The electron affinity of MgZnO2 (P4/mmm) depends on the thickness of a film with (110) faces. Target: 3.35 eV, tolerance 0.01 eV. Each run is a PBEsol calculation in VASP 6.6.1. We can run at 4.2, 6.4, 8.5 and 10.6 Å and at no other setting.

Run 1 at 4.2 Å gives 3.38 eV. Too high on the first run, which used an end setting. The remaining settings all lie on one side. Next: 8.5 Å. Result: 3.31 eV.

The target lies between the results at 4.2 Å and 8.5 Å. Next is 6.4 Å, between them. It gives 3.35 eV. This is within the tolerance. The search ends after three runs.